Adjustment of biaxial strain in the (001) plane to set the density of La3Ti2N3O4 (I-4m2)

Question: at which biaxial strain in the (001) plane does the density of La3Ti2N3O4 (I-4m2) reach 6.58 g/cm³, within 0.01 g/cm³? The answer is obtained from PBE calculations in SIESTA. Calculations are available only at -4.5, -3, -1.5 and 0 %.

An initial calculation at 0 % gives 6.29 g/cm³.
The result is too low. The next setting, −3 %, was taken on the side indicated by the fact that stretching a crystal usually lowers its density. It gave 6.49 g/cm³.
A straight line through the last two runs reaches the target at about −4.3 %. The nearest available setting is −4.5 %, which gives 6.58 g/cm³.
This is within the tolerance of the target, and the search ends.